For Ge2Sn2Se3S (Pm), the pressure is varied until the change in volume per atom reaches -7.550 % within 0.300 %, with each run calculated by rev-vdW-DF2 in Quantum ESPRESSO 7.5. The choice is limited to 1, 2, 3 and 4 GPa, because runs were possible only at these settings.

The search begins at 2 GPa, and the result there is -5.316 %. Because the value is too high and one run gives no direction, a second calculation is done at 1 GPa. The result is -2.943 %. From a straight line through the last two runs, the target should be reached near 2.9 GPa. The run at 3 GPa, the nearest available setting, gives -7.424 %. The result lies close enough to -7.550 % to count as a match, and the search stopped here.